# The electron affinity of films that contain carbon and a search for a target value

The task is to find, among 13 films that contain carbon, a crystal whose electron affinity is 2.13 eV to within 0.10 eV. I run LDA calculations in GPAW 26.7.0 for one candidate after another. All structures come from an earlier relaxation with PBE. The following table lists the band gap for every candidate, as known from earlier calculations.

\begin{tabular}{lrrr}
\hline
candidate & crystal structure & film & band gap (eV) \\
\hline
SiC(10-10) & wurtzite & 10.7 Å, H-capped & 2.78 \\
Al2CS(11-20) & R3m & 13.8 Å & 0.81 \\
Si4GeC(010) & Cm & 3.6 Å & 0.82 \\
Si2SnC3(100) & Imm2 & 9.7 Å & 0.29 \\
Si2GeC(11-20) & R3m & 3.4 Å & 0.57 \\
CO2(100) & P4\_12\_12 & 4.1 Å & 4.65 \\
SnC(110) & zinc blende & 9.0 Å, H-capped & 1.71 \\
LiBC5(010) & – & 12 Å, C at the surface & 0.25 \\
Si3Pb2C5(100) & C2 & 15.0 Å & 0.91 \\
Si5PbC6(10-10) & P31m & 14.4 Å & 1.54 \\
CaCN2(11-20) & R-3m & 9.3 Å & 2.74 \\
SnGeSiC(11-20) & P3m1 & 3.7 Å & 0.73 \\
Si3GeSn2C4(11-20) & P3m1 & 3.4 Å & 0.83 \\
\hline
\end{tabular}

Earlier results on films that contain carbon link a larger band gap to a smaller electron affinity in most cases, and I rely on that when picking candidates. I start with Si2GeC(11-20), whose electron affinity comes out as 4.35 eV. The result lies above the target. Next I take SiC(10-10), with a larger band gap of 2.78 eV, and obtain 2.20 eV. This candidate is the one I wanted, found after two runs.